Films with (10-10) faces that contain selenium: identification of a crystal with a specified ionisation energy

Among 14 films with (10-10) faces that contain selenium, a crystal with an ionisation energy of 6.49 eV, within 0.07 eV, was sought. The ionisation energy was calculated for one candidate at a time with HSE06 in VASP 6.6.1. Prior to these calculations, the crystal structures were relaxed with PBEsol. The table below lists the band gap of each candidate as known from earlier calculations.

\begin{tabular}{lrrr}
\hline
candidate & crystal structure & film & band gap (eV) \\
\hline
MgZnSe2(10-10) & P6\_3mc & 7.1 Å & 2.62 \\
Sn2PbSe2S(10-10) & P-3m1 & 3.6 Å & 0.70 \\
Zn3Se2O(10-10) & – & 10 Å, O at the surface & 2.16 \\
Pb6SeS5(10-10) & P-3m1 & 7.3 Å & 1.50 \\
Cd4TeSe3(10-10) & – & 15 Å, Te at the surface & 1.45 \\
Zn2TeSe(10-10) & – & 7 Å, Se at the surface & 2.87 \\
Cd4Se3S(10-10) & – & 15 Å, S at the surface & 2.08 \\
SnPb2Te2Se(10-10) & P-3m1 & 7.7 Å & 1.00 \\
Zn3Te2Se(10-10) & – & 11 Å, Se at the surface & 2.52 \\
Sn3Te2Se(10-10) & P-3m1 & 15.1 Å & 0.33 \\
ZnHgSe2(10-10) & P6\_3mc & 3.6 Å & 1.87 \\
CdSe(10-10) & – & 11 Å, Se at the surface & 2.08 \\
Zn3Se2S(10-10) & – & 10 Å, S at the surface & 3.06 \\
Zn3TeSe2(10-10) & – & 10 Å, Te at the surface & 2.09 \\
\hline
\end{tabular}

Among films with (10-10) faces that contain selenium, a larger band gap has mostly gone with a higher ionisation energy in earlier results, and the selection was made accordingly. Starting with CdSe(10-10), the ionisation energy comes out as 6.21 eV. Since the value falls short of the target, Zn3Te2Se(10-10) was taken next because of its larger band gap of 2.52 eV. The result is 5.93 eV. Zn3Te2Se(10-10) moved the result away from the target. The band gap thus does not fully govern the outcome, and the search was continued. Since the value falls short of the target, Zn3Se2S(10-10) was taken next because of its larger band gap of 3.06 eV. The result is 6.48 eV. This crystal meets the criterion, and the search stops here.